Using Quantum ESPRESSO and PBE, we sought the pressure at which the lattice parameter c of Cs2CaSnBr6 (P4/mmm) comes to 11.4522 Å, with a tolerance of 0.0300 Å. The calculations are limited to 0, 0.5, 1 and 2 GPa.

At 0 GPa, the starting value is 11.6914 Å. The value so far is too high. Since pressure usually shortens the lattice parameters, the next setting is 0.5 GPa, which gives 11.5970 Å. A straight line through the last two runs reaches the target near 1.27 GPa. The nearest available setting, 1 GPa, gives 11.5117 Å. Right direction, too short a step. Going on to 2 GPa gives 11.3638 Å. The search ends without a match. The target, 11.4522 Å, lies between the results for the neighbouring settings 1 GPa and 2 GPa, yet both miss it by more than the tolerance. 1 GPa comes closest, at 11.5117 Å. Linear interpolation puts the target near 1.40 GPa.